# A search over the biaxial strain in the (10-10) plane for a chosen in-plane stress of Rh3Si2 (P-3m1)

For Rh3Si2 (P-3m1), the goal is an in-plane stress of -10.36 GPa within 0.90 GPa, and MACE-MPA-0 calculations in MACE 0.3.16 are used to find the biaxial strain in the (10-10) plane that achieves it. Only the settings -3, -1.5, +1.5 and +3 % were available for the calculations, and any answer must be drawn from them.

The first run, at +1.5 %, gives 4.19 GPa.

The value so far was too high. Because more stretching needs more tensile stress, the next run used -3 %, which gave -10.32 GPa. This meets the target of -10.36 GPa within the tolerance, and the search stops.